Which of the crystals with the Heusler structure has the wanted mean nearest-neighbour distance

The target is a mean nearest-neighbour distance of 3.1193 Å, within 0.0200 Å. There are 9 crystals with the Heusler structure to choose from. Each is calculated in turn with r2SCAN in VASP 6.6.1.

All candidates have a known mean atomic mass. The table gives these values.

```
candidate  mean atomic mass (u)
Ca2AuP                       77
Ca2AuN                       73
LaZnHg2                     151
ScInAu2                     138
AlCu2Pt                      87
LiCd2Pt                     107
Ca2AuSb                     100
AlNiCu2                      53
V2FeW                        85
```

We choose candidates using a trend in earlier results for crystals with the Heusler structure. In these, the mean nearest-neighbour distance is mostly larger when the mean atomic mass is higher.

1. We start with LiCd2Pt, which gives 2.8172 Å.
2. The result is below the target. The next choice is ScInAu2, with a higher mean atomic mass of 138 u. It gives 2.9205 Å.
3. Too low. A crystal with a higher mean atomic mass is next. LaZnHg2 has 151 u and gives 3.1504 Å.

The search is complete, and it found nothing. Following the search rule, the wanted crystal should have a mean atomic mass from 138 u to 151 u. Not one of the untried candidates lies in this span. Over three runs, the closest value was 3.1504 Å, for LaZnHg2.